Screening crystals that contain germanium by minimum direct gap

I looked for one of 10 crystals that contain germanium with a minimum direct gap of 2.95 eV within 0.03 eV, calculating the candidates one by one with rVV10 in the unnamed code.

Here are the mean nearest-neighbour distances of the candidates, as known from previous calculations:

```
candidate	structure	mean nearest-neighbour distance (Å)
Ge4TeSeSO	Pm	2.37
SiGe	P3m1	2.42
LuNbSiGeO8	I-4m2	1.78
Ge2Sn2Se3S	Pm	2.64
ZnGeSn2O4	P4/nmm	2.13
GeBiSbTe4	R-3m	3.07
GeBi2Sb2S7	P3m1	2.76
GeSnBi4Te8	C2/m	3.11
Ge3As2P	C2/m	2.45
GeSnSb4Te8	R-3m	3.09
```

Within crystals that contain germanium, earlier results point to a smaller minimum direct gap for those with a larger mean nearest-neighbour distance in most cases, so I used that as a guide.

The first candidate was GeBi2Sb2S7, with a minimum direct gap of 0.47 eV.

Too low, so I moved to a crystal with a smaller mean nearest-neighbour distance, namely LuNbSiGeO8 (1.78 Å), which gave 2.97 eV.

This crystal fits the target, so no further candidates needed checking.